### Share of Pb replaced by Cd as a control parameter for the lattice parameter a of Pb (fcc)

This section determines which share of Pb replaced by Cd brings the lattice parameter a of Pb (fcc) to 4.571 Å within 0.030 Å, using PBEsol in VASP. Calculations are available only at 0, 25, 75 and 100 %.

A first calculation at 25 % yields 4.831 Å. The result lies above the target. To find out which way to move, a second run is made at 0 %, giving 4.938 Å. A linear estimate from the last two runs places the target near 86 %. The closest setting that can be used is 75 %, and it yields 4.563 Å. This result, 4.563 Å at 75 %, meets the target of 4.571 Å, so the search ends after three runs.